The task is to find, among 10 crystals of space group Cm, one whose effective hole mass is 1.15 mₑ within 0.04 mₑ. Candidates are calculated one by one with rSCAN, using VASP. The crystal structures had been relaxed beforehand with PBEsol. The table that follows lists the band gap of each candidate, taken from earlier calculations.

```
candidate      band gap (eV)
AlGa3In2AsP5           1.431
AlGa3In2As3P3          1.164
Al3Ga3InAs7            1.307
GdGa3O6                2.784
Ga2AsP                 1.375
AlGa3In2As5P           0.829
Al3Ga3InSb7            0.879
Al3Ga3InP7             1.783
LuGa3O6                2.917
AlGa2P2N               0.730
```

Among crystals of space group Cm, a larger band gap has mostly gone together with a larger effective hole mass in earlier results, and the search makes use of this.

The first candidate is AlGa3In2As5P, whose effective hole mass comes out at 0.17 mₑ. Since the value falls short of the target, the search moves to LuGa3O6, whose band gap of 2.917 eV is larger. Its result is 1.14 mₑ. Since this falls within the tolerance, the search is complete and this crystal is the answer.